Out of 11 films that contain strontium, which one has a band gap of 0.76 eV (within 0.10 eV)? To find out, we calculated the band gap for the candidates one after the other, using r2SCAN+D3(BJ) in the unnamed plane-wave code. Earlier calculations give us the mean nearest-neighbour distance of each candidate, listed in the following table.

| candidate | crystal structure | film | mean nearest-neighbour distance (Å) |
|---|---|---|---|
| Sr2SnO4(110) | Cmce | 13.0 Å | 2.1365 |
| Sr5TeSe4(001) | I4/m | 12.6 Å | 3.1038 |
| SrAgBiSe3(010) | P2_1/m | 8.4 Å | 2.7242 |
| SrSi2(001) | P4_132 | 4.9 Å | 2.6075 |
| RbSrCO3F(11-20) | P-6m2 | 10.5 Å | 1.8385 |
| SrCaO4(100) | I422 | 12.1 Å | 1.8222 |
| Sr2Cu3O5(100) | Cmmm | 7.8 Å | 1.9937 |
| Sr2HfSnO6(100) | I4/m | 11.3 Å | 2.1144 |
| SrCaSbI(110) | P4/mmm | 9.9 Å | 3.1831 |
| SrO2(100) | Cmcm | 12.9 Å | 1.8224 |
| Sr2N(11-20) | R-3m | 9.5 Å | 2.4238 |

Our choice was guided by earlier results for films that contain strontium, where those with a larger mean nearest-neighbour distance mostly have a smaller band gap. The first candidate is SrAgBiSe3(010), and its band gap comes out as 1.63 eV. The result is too high. Sr5TeSe4(001), with a mean nearest-neighbour distance of 3.1038 Å, is a candidate with a larger mean nearest-neighbour distance, and it gives 2.58 eV. Against our rule of thumb, Sr5TeSe4(001) ends up further from the target. This shows that the mean nearest-neighbour distance is not the only thing that counts, so we continued the search. Because the value exceeds the target, SrCaSbI(110) is tried next, since its mean nearest-neighbour distance of 3.1831 Å is larger. It returns 0.82 eV. This matches 0.76 eV within the tolerance, so the search is over.